The question here is what biaxial strain in the (001) plane brings the band gap of B4SbAs3 (Cm) to 0.66 eV, within 0.03 eV. Runs with AM05 in SIESTA are used to find it. Calculations exist at -3, -2, -1 and 0 %. Settings in between were not run.

A first run is made at -3 %. It gives 0.60 eV.

The search started at one end of the available settings. That first value is too low, so the remaining candidates all lie on one side, and -1 % comes next. Its result is 0.89 eV.

With the target somewhere between the results at -3 % and -1 %, the next setting is -2 %, and the result is 0.75 eV.

The results for -3 % and -2 % bracket the target of 0.66 eV. These are neighbouring settings, and neither gives a result inside the tolerance. The best available is -3 %, which gives 0.60 eV. Drawing a straight line between the two results, the target would be reached at about -2.6 %.